# Finding the biaxial strain in the (0001) plane that gives TiO2 (P3_221) its wanted strain normal to the plane

We ask at which biaxial strain in the (0001) plane the strain normal to the plane of TiO2 (P3_221) reaches 0.950 %, within 0.200 %, and answer this with calculations using PBEsol in VASP 6.6.1. Only the settings -1.5, -0.75, +0.75 and +1.5 % enter the calculations, so the answer must come from among them.

Starting at -1.5 %, we find 1.820 %.
The search now has a value that is too high. Because a crystal that is stretched in a plane usually gets thinner across it, it turns to -0.75 %, and this run produces 0.991 %.
The value now falls within the tolerance, which ends the search after two runs.